Tuning the in-plane stress of ScAlIn2O6 (R3) by adjusting the biaxial strain in the (0001) plane

The question here is at which biaxial strain in the (0001) plane the in-plane stress of ScAlIn2O6 (R3) reaches 8.9 GPa, within 0.9 GPa. We answer it with PBEsol calculations in GPAW. The calculations are restricted to the following settings: -2.4, -1.2, +1.2 and +2.4 %.

We begin at -1.2 %, which yields -4.7 GPa.

With the value too low, the choice of the next setting follows from the fact that more stretching needs more tensile stress. Accordingly, +2.4 % is tried next, and it yields 8.6 GPa.

This is within the tolerance, and the search ends with two runs in total.